Among 11 crystals of space group P-4m2 that contain nitrogen, we are looking for one with a band gap of 2.9 eV, within 0.1 eV. We compute the band gap for one crystal after another, using r2SCAN in VASP 6.6.1. The table below lists the volume per atom for each candidate, taken from earlier calculations.

```json
[
  {"candidate": "Ga3BP2N2", "volume per atom (Å³)": 13.444},
  {"candidate": "Al3BP2N2", "volume per atom (Å³)": 12.845},
  {"candidate": "Al2AsN", "volume per atom (Å³)": 15.597},
  {"candidate": "ScAlN2", "volume per atom (Å³)": 12.396},
  {"candidate": "AlB2N3", "volume per atom (Å³)": 7.264},
  {"candidate": "ZnGaN2", "volume per atom (Å³)": 11.620},
  {"candidate": "ScGa5N6", "volume per atom (Å³)": 11.929},
  {"candidate": "ScAl5N6", "volume per atom (Å³)": 11.039},
  {"candidate": "Al3InAs2N2", "volume per atom (Å³)": 16.447},
  {"candidate": "In3BP2N2", "volume per atom (Å³)": 16.780},
  {"candidate": "KMgScN2", "volume per atom (Å³)": 19.157}
]
```

To choose the next candidate, we lean on earlier results for crystals of space group P-4m2 that contain nitrogen, which show that those with a larger volume per atom mostly have a smaller band gap.

First up is ZnGaN2, with a band gap of 0.0 eV.

This is below the target. The next crystal is AlB2N3, whose volume per atom of 7.264 Å³ is smaller. It gives 2.9 eV.

This is the crystal we were looking for, so the search ends here.